### Search over pressure for the target maximum zone-centre phonon frequency without LO shift of TaNbC2 (R-3m)

At what pressure does the maximum zone-centre phonon frequency without LO shift of TaNbC2 (R-3m) reach 682.5 cm⁻¹, within 0.8 cm⁻¹? Calculations with PBEsol in the unnamed code were used to find out. Bear in mind that we can only look at 0, 1.5, 3 and 6 GPa, since those are the settings for which runs can be done here.

The search begins at 6 GPa, which gives 690.7 cm⁻¹.

The first run sat at one end of the available settings and its value came out too high. That leaves only the settings on one side, so the next run uses 3 GPa, which gives 682.7 cm⁻¹. At 3 GPa the result is 682.7 cm⁻¹, close enough to 682.5 cm⁻¹. The search took two runs.